Suppose we want the volume per atom of WMo (Cmmm) to be 16.21 Å³, within 0.03 Å³. At which biaxial strain in the (010) plane does this happen? We find out through calculations with PBE, run in VASP 6.6.1. Only -1.5, -0.75, 0, +0.75 and +1.5 % are available as settings for the runs, and any answer must be chosen from among them.

To get started, we calculate at 0 % and obtain 15.99 Å³. With a value that is too low, we can use what physics tells us to pick the next setting. In this case stretching a crystal usually gives it more volume, which points toward +1.5 %, and that setting gives 16.26 Å³. Because the target is somewhere between the values at 0 % and +1.5 %, the next step is +0.75 %, which yields 16.13 Å³. No setting hits the target 16.21 Å³ within the tolerance. It lies between the results for +0.75 % and +1.5 %, two neighbouring settings, and +1.5 % is the nearer of them, with 16.26 Å³. A straight line between those two results would meet the target at about +1.21 %.